The aim is to find, among 10 crystals of space group P3m1, a crystal whose density is 4.42 g/cm³ within 0.06 g/cm³. Each candidate is calculated in turn with PET-OMat-S+D3(BJ) in UPET 0.3.1.

Already available for each candidate is its mean atomic mass, as follows.

```json
[
  {"candidate": "Ga8Te2Se3S3", "mean atomic mass (u)": 72},
  {"candidate": "Mg4Te3Se", "mean atomic mass (u)": 70},
  {"candidate": "Cd4TeSe3", "mean atomic mass (u)": 102},
  {"candidate": "Mg3HgTe2S2", "mean atomic mass (u)": 74},
  {"candidate": "ZrSnSe4", "mean atomic mass (u)": 88},
  {"candidate": "MgZn2CdSe2S2", "mean atomic mass (u)": 61},
  {"candidate": "Ga3InTeSe3", "mean atomic mass (u)": 86},
  {"candidate": "ScInSe3", "mean atomic mass (u)": 79},
  {"candidate": "GaInSbP", "mean atomic mass (u)": 84},
  {"candidate": "SiGePb2N4", "mean atomic mass (u)": 71}
]
```

Among crystals of space group P3m1, a higher mean atomic mass mostly goes with a higher density, according to earlier results. The choice of candidate follows this.

First up is Ga3InTeSe3, with a result of 5.29 g/cm³. That lies above the target. Choosing a lower mean atomic mass leads to Mg3HgTe2S2, at 74 u, which gives 4.43 g/cm³. This crystal meets the target within the tolerance, which ends the search.